Matching a target minimum direct gap within crystals of space group R-3m

Which of 15 crystals of space group R-3m has a minimum direct gap of 2.03 eV, within 0.20 eV? Runs with r2SCAN in VASP test one candidate at a time.

For each candidate, earlier calculations provide the formation energy. These values are listed below.

| candidate | formation energy (eV/atom) |
|---|---|
| Sc3AlN4 | -1.97 |
| CsPt2Te3 | -0.73 |
| LiBiTe2 | -0.61 |
| B6Bi | 0.16 |
| LuCuO2 | -2.60 |
| CsLaSe2 | -2.10 |
| Al3GaH12 | 0.02 |
| K2LiLuCl6 | -2.34 |
| Y4InN5 | -1.62 |
| HfTi3O8 | -3.27 |
| InAuS2 | -0.54 |
| Ca3MgC4N8 | -0.99 |
| Cs2ClF | -2.53 |
| Ge5Te3Se2 | -0.04 |
| AlCuS2 | -0.85 |

Guide for the search: in earlier results for crystals of space group R-3m, the minimum direct gap is mostly smaller where the formation energy is higher.

1. The search starts with Y4InN5. Result: 1.59 eV.
2. The result is too low. Next is a crystal with a lower formation energy: Sc3AlN4, with -1.97 eV/atom. It gives 1.91 eV.

The result is within the tolerance. This crystal is the answer. The search took two runs.